**Setting the share of N replaced by P so that TaNb3N4 (Pmm2) has the required lattice parameter b**

Find the share of N replaced by P that brings the lattice parameter b of TaNb3N4 (Pmm2) to 6.4565 Å within 0.0400 Å. Calculations use r2SCAN in VASP. Restrict the search to 0, 25, 75 and 100 %, since these are the only settings at which runs can be carried out.

Run 1 at 0 %: 5.7600 Å.

Since the first run was already at an end of the range and came out too low, all remaining settings lie on one side. 75 % is next and gives 6.4365 Å.

The result agrees with the target of 6.4565 Å within the tolerance, so no further runs are needed.